The question is which of 13 point defects in crystals that contain antimony has a defect formation energy of 1.879 eV, within 0.200 eV. I calculated the defect formation energy one candidate at a time with SevenNet-0+D3(BJ) in SevenNet.

Earlier calculations give the maximum shift of a host atom of each candidate, listed in the table below.

| candidate | crystal structure | defect | max. shift of a host atom (Å) |
|---|---|---|---|
| Bi2Sb2Se3S3 | R3m | Se-on-Bi antisite (next to 3 S and 3 Se), cell of 30 atoms | 0.256 |
| Al2SbP | R3m | Al vacancy (next to 1 P and 3 Sb), cell of 27 atoms | 0.376 |
| Bi3SbTe4Se2 | – | Te vacancy (next to 1 Bi and 2 Sb), sheet, cell of 19 atoms | 0.207 |
| AlGaSbAs | R3m | As interstitial, cell of 29 atoms | 1.227 |
| Al5SbAs3P | Cm | Al vacancy (next to 2 As and 2 P), cell of 29 atoms | 0.315 |
| Ga6Sb5As | P3m1 | As-on-Ga antisite (site 1 of 6), cell of 36 atoms | 0.067 |
| SbI3 | P-31m | Li interstitial, cell of 25 atoms | 0.037 |
| GaInSb2 | P3m1 | Sb-on-In antisite, cell of 36 atoms | 0.100 |
| KCdSb | P4/nmm | K vacancy, cell of 23 atoms | 0.112 |
| Bi3SbTe5S | Cm | O interstitial, cell of 31 atoms | 0.515 |
| BiSb3Te5Se | R3m | Bi-on-Sb antisite (site 3 of 3), cell of 30 atoms | 0.061 |
| Ga3SbAs2 | P3m1 | F interstitial, cell of 37 atoms | 0.146 |
| BiSb3Te4Se2 | R3m | Bi-on-Se antisite (6-fold site), cell of 30 atoms | 0.099 |

For point defects in crystals that contain antimony, earlier results show that those with a larger maximum shift of a host atom mostly have a higher defect formation energy, so I used that to guide the choice. I started with the Bi-on-Sb antisite in BiSb3Te5Se, which gives −0.305 eV. The value is too low, so the O interstitial in Bi3SbTe5S is tried next for its larger maximum shift of a host atom of 0.515 Å. It gives −0.778 eV. That result for the O interstitial in Bi3SbTe5S goes against the trend, so the maximum shift of a host atom alone doesn't decide it. I continued from this point. To bring the value up, the As interstitial in AlGaSbAs is chosen for its larger maximum shift of a host atom (1.227 Å). Result: 1.791 eV. So this crystal is the answer, after three runs.